**The maximum zone-centre phonon frequency without LO shift of crystals that contain germanium and a search for a chosen value**

In this part I wanted to find out which of 11 crystals that contain germanium has a maximum zone-centre phonon frequency without LO shift of 478.6 cm⁻¹, within 10.0 cm⁻¹. I calculated the maximum zone-centre phonon frequency without LO shift for one candidate at a time with PET-MAD-S 1.6 in UPET. From earlier calculations, I already knew the mean nearest-neighbour distance of each candidate. These values are listed here:

| candidate | structure | mean nearest-neighbour distance (Å) |
|---|---|---|
| Ge4SnC | P3m1 | 2.272 |
| Nb3GeSnC3 | Pm | 2.150 |
| Ti3NbSi2Ge2 | Pmmm | 2.610 |
| ZrSi3Ge4 | P3m1 | 2.438 |
| W2MoSi3Ge3 | Cm | 2.601 |
| TiVSi2Ge2 | F222 | 2.538 |
| KNaGeF6 | F-43m | 1.970 |
| HfNb3Si2Ge2 | Pm | 2.550 |
| Si6Ge7Sn | R3m | 2.414 |
| Sc5GeTe4 | I4/m | 2.779 |
| LaGe2 | I4_1/amd | 2.768 |

Among crystals that contain germanium, a larger mean nearest-neighbour distance mostly goes with a lower maximum zone-centre phonon frequency without LO shift, according to earlier results. This helped me decide which candidate to try.

My first calculation was for Ti3NbSi2Ge2, with a result of 374.5 cm⁻¹.

Because the result was too low, I looked for a smaller mean nearest-neighbour distance and chose ZrSi3Ge4 at 2.438 Å. I got 474.6 cm⁻¹.

This crystal matches the target of 478.6 cm⁻¹ within the tolerance, which ended my search.